**Solution: picking one of the crystals of space group Pm that contain silicon with a set density of states near the Fermi level**

Question: which of the 10 crystals of space group Pm that contain silicon reaches a density of states near the Fermi level of 0.26 states/eV per atom, within 0.01 states/eV per atom? It is answered by calculating one candidate at a time with rSCAN in VASP. The crystal structures were relaxed beforehand with another method, PBE. For all candidates, the mean atomic mass is given below:

```
candidate	mean atomic mass (u)
PdPt3Si4	100.5
Pt4Si3Ge	117.2
Ni3PdSi4	49.4
NiPtIr2Si4	93.8
Pd3PtSi2Ge2	89.5
CoPtIr2Si4	93.8
ZrTi3Si4	43.4
NiPd3Si2Ge2	72.4
Ti2Ni3PtSi2	65.4
CoNi3Si2Ge2	54.6
```

Among crystals of space group Pm that contain silicon, a higher mean atomic mass has mostly gone with a lower density of states near the Fermi level in earlier results, so the search uses this as a guide. Starting with ZrTi3Si4, the result is 0.28 states/eV per atom. Too high. Next is Ni3PdSi4, chosen for its higher mean atomic mass of 49.4 u, and it gives 0.26 states/eV per atom. Here the crystal meets the target of 0.26 states/eV per atom, and no further candidates need checking.